# Picking one of the crystals that contain silicon by its electronic permittivity

We want to find, among 10 crystals that contain silicon, one whose electronic permittivity is 2.237 to within 0.100. Each candidate is calculated in turn with r2SCAN+D4 in the unnamed code. For each candidate, the minimum direct gap is known from earlier work, and the table below summarises it.

```
candidate,minimum direct gap (eV)
SiS2 (Ibam),3.51
Ca2SiO4 (I4/mmm),5.72
Si3N4 (P6_3/m),5.23
SiSe2 (C222_1),2.31
SiO2 (P4_2/mnm),6.64
SiS2 (C222_1),3.10
Si3N4 (P31c),5.41
Ga2SiS (I-42d),1.95
SiO2 (C222_1),6.39
SiC2N4 (Pn-3m),4.84
```

To pick candidates, we rely on what earlier results for crystals that contain silicon show: those with a larger minimum direct gap mostly have a lower electronic permittivity.

A first calculation for SiSe2 gives an electronic permittivity of 6.015.

That is too high, so a crystal with a larger minimum direct gap is next: Si3N4 (P6_3/m), whose minimum direct gap is 5.23 eV. It gives 3.997.

The target lies below this value. The next crystal should have a larger minimum direct gap, and SiO2 (C222_1), at 6.39 eV, is chosen. Its result is 2.187.

This crystal therefore fulfils the search, which ends after three runs.